Selecting, from crystals of space group R32 that contain oxygen, a crystal of given lattice parameter a

This section searches 10 crystals of space group R32 that contain oxygen for one whose lattice parameter a equals 5.5791 Å, allowing a deviation of 0.0200 Å. Each candidate is calculated separately in UPET with PET-MAD-S 1.6+D3(BJ).

Each candidate is listed below together with its mean atomic mass, which is already known.

| candidate | mean atomic mass (u) |
|---|---|
| BaZr3O6 | 50.7 |
| AlInO3 | 38.0 |
| ScInO3 | 41.6 |
| KLiTa2O6 | 50.4 |
| BaLa2TiO6 | 55.9 |
| GaInO3 | 46.5 |
| Sc2TiPbO6 | 44.1 |
| LuYAl2O6 | 41.4 |
| CdSnO3 | 55.8 |
| LaYAl2O6 | 37.8 |

In selecting candidates, use is made of the observation, based on earlier results for crystals of space group R32 that contain oxygen, that a higher mean atomic mass is mostly associated with a larger lattice parameter a.

As the first candidate, LaYAl2O6 is calculated, yielding a lattice parameter a of 5.2951 Å. The result is below the target, which points to a crystal with a higher mean atomic mass. For Sc2TiPbO6, with a mean atomic mass of 44.1 u, the value obtained is 5.5671 Å. Sc2TiPbO6 meets the target with 5.5671 Å, after two runs.